At which strain along [010] under uniaxial stress does the uniaxial stress of TiSi (Pnma) come to 1.3 GPa? The tolerance is 0.3 GPa. Runs are done with PET-OMat-S in UPET. The available settings are -1.6, -0.8, +0.8 and +1.6 %. No others can be run.

First setting -0.8 %. The value comes out as -1.5 GPa.

Current value: too low. Since more stretching needs more tensile stress, the search moves toward +0.8 %. The run at +0.8 % gives 1.5 GPa.

This is close enough. The search is complete after two runs.

Between the runs, interpolation gives about +0.693 % for exactly 1.3 GPa.